Which of the crystals with the antifluorite structure meets the density of states near the Fermi level target

Goal: find which of 10 crystals with the antifluorite structure has a density of states near the Fermi level of 0.281 states/eV per atom, within 0.005 states/eV per atom. The density of states near the Fermi level is calculated for one candidate at a time with SCAN in GPAW.

Known volume per atom of the candidates, taken from earlier calculations:

\begin{tabular}{lr}
\hline
candidate & volume per atom (Å³) \\
\hline
Mg2Pt & 19.75 \\
Ga2Au & 18.12 \\
In2Au & 22.73 \\
Cd2Pt & 21.11 \\
In2Pt & 21.22 \\
Al2Pt & 16.84 \\
Al2Ru & 16.21 \\
Al2Au & 17.83 \\
Al2Co & 14.57 \\
Al2Ir & 16.41 \\
\hline
\end{tabular}

Guide for the choice: in earlier results for crystals with the antifluorite structure, volume per atom and density of states near the Fermi level mostly move in opposite directions, a larger volume per atom with a lower density of states near the Fermi level.

The first candidate is Al2Pt. Its density of states near the Fermi level comes out as 0.372 states/eV per atom. That is too high, so the next candidate should have a larger volume per atom: Mg2Pt, with 19.75 Å³, which gives 0.278 states/eV per atom. The search ends here, with this crystal as the answer.